Among 10 crystals of three elements, we look for a mean nearest-neighbour distance of 1.93 Å with a tolerance of 0.03 Å. The mean nearest-neighbour distance of each candidate is calculated with r2SCAN+SOC in the unnamed code, one at a time.

The mean atomic mass is known for all candidates and is given below.

```
candidate  structure  mean atomic mass (u)
ScAl3N4        P-43m                 22.74
Al3Ga5N8        P3m1                 33.85
ZrTaC2         P-3m1                 74.05
Sc3Sb2S        P-3m1                 68.41
LuTaN2      P6_3/mmc                 95.98
Ru4SiGe       P4/mmm                 84.17
Cu2SnTe3        Imm2                104.77
TiMoC           P3m1                 51.94
Nb2GaC           R3m                 66.89
LaTaO4          Pbca                 63.98
```

Earlier results for crystals of three elements show that those with a higher mean atomic mass mostly have a larger mean nearest-neighbour distance. This rule guides the choice of the next candidate. We start with Cu2SnTe3, which gives 2.61 Å. This is too high, so the next candidate should have a lower mean atomic mass. We take TiMoC, whose mean atomic mass is 51.94 u. It gives 2.12 Å. Linear estimate: a mean atomic mass of about 31.45 u. Nearest candidate left: Al3Ga5N8, with 33.85 u. Result: 1.91 Å. This crystal meets the target of 1.93 Å within the tolerance. The search ends here, after three runs.